## Adjusting the biaxial strain in the (001) plane to obtain a target density for ZrCoN2Cl (F222)

We searched for the biaxial strain in the (001) plane that brought the density of ZrCoN2Cl (F222) to 4.697 g/cm³, within 0.010 g/cm³, using PBEsol calculations performed with the unnamed code. The grid of settings comprised 0, +1.2, +2.4 and +3.6 % only.

The first run, at +2.4 %, gave 4.731 g/cm³.
The result was too high. It is known that stretching a crystal usually lowers its density. The search therefore moved to +3.6 %, and this run gave 4.674 g/cm³.
No available setting reproduced the target of 4.697 g/cm³ within the tolerance. It lay between the results for the neighbouring settings +2.4 % and +3.6 %. The better of these was +3.6 %, with 4.674 g/cm³, and a straight line through both results crossed the target at approximately +3.1 %.